Screening crystals that contain selenium for a given band gap

Target: band gap = 0.82 eV ± 0.07 eV. Candidates: 9 crystals that contain selenium. Method: rev-vdW-DF2 in Quantum ESPRESSO 7.5, one candidate per run. Structures: relaxed with PBEsol prior to these calculations. Known mean atomic mass of the candidates:

| candidate | mean atomic mass (u) |
|---|---|
| Zn2SeS (P3m1) | 60 |
| Zn3Te2Se (Imm2) | 88 |
| Al4SeS3 (Pm) | 35 |
| Ga4SeS3 (Pm) | 57 |
| Ge5Te2Se2S (Imm2) | 81 |
| PdSe2 (Pa-3) | 88 |
| Pb5Te2Se2S (Imm2) | 148 |
| Mg3Ag2Se4 (P-43m) | 67 |
| NbPSe (Immm) | 68 |

For crystals that contain selenium, earlier results indicate that the band gap is mostly smaller where the mean atomic mass is higher. The search uses this as a guide.

1. Starting with NbPSe, the calculated band gap is 0.00 eV.
2. The value is below the target, which calls for a lower mean atomic mass. Al4SeS3, at 35 u, gives 1.77 eV.
3. A linear estimate gives about 53 u for the mean atomic mass required. Among the candidates not yet calculated, Ga4SeS3 is closest at 57 u. Its result is 1.64 eV.
4. Since the value lies above the target, Mg3Ag2Se4 is chosen for its higher mean atomic mass of 67 u. It yields 0.77 eV.

The tolerance is met, and this crystal is the one looked for. The search took four runs.